Among 14 films with (11-20) faces, a crystal with a surface energy of 0.419 J/m² (tolerance 0.060 J/m²) was sought. Each candidate was calculated in turn with r2SCAN in VASP. From earlier calculations, the mean nearest-neighbour distance was available for every candidate:

| candidate | crystal structure | film | mean nearest-neighbour distance (Å) |
|---|---|---|---|
| Ga3In2As4P(11-20) | R3m | 8.2 Å | 2.446 |
| NiRu(11-20) | R-3m | 5.2 Å | 2.453 |
| ZnCdO2(11-20) | R3m | 3.4 Å | 1.902 |
| NaCrS2(11-20) | R-3m | 7.1 Å | 2.435 |
| AlBN2(11-20) | R3m | 7.1 Å | 1.591 |
| In3AsPN(11-20) | P3m1 | 6.0 Å | 2.345 |
| HgSe(11-20) | wurtzite | 8.9 Å | 2.584 |
| TaSiC2(11-20) | R3m | 8.0 Å | 1.902 |
| Ba2TlPCl2(11-20) | P-6m2 | 6.7 Å | 2.992 |
| Zn2CdSeS2(11-20) | P3m1 | 5.9 Å | 2.347 |
| Al3BiSbAs(11-20) | P3m1 | 8.6 Å | 2.567 |
| Al3Ga2Sb5(11-20) | R3m | 4.3 Å | 2.613 |
| Cd4HgS5(11-20) | R3m | 4.1 Å | 2.465 |
| Ga2In3Sb2As3(11-20) | R3m | 6.5 Å | 2.586 |

Earlier results for films with (11-20) faces showed that those with a larger mean nearest-neighbour distance mostly had a lower surface energy. This trend was used to choose the next candidate.

1. The search started with NiRu(11-20), which gave 2.771 J/m².
2. Too high. The next candidate, Ba2TlPCl2(11-20), had a larger mean nearest-neighbour distance (2.992 Å) and gave 0.443 J/m².

The result met the target of 0.419 J/m² within the tolerance, so this was the crystal being sought.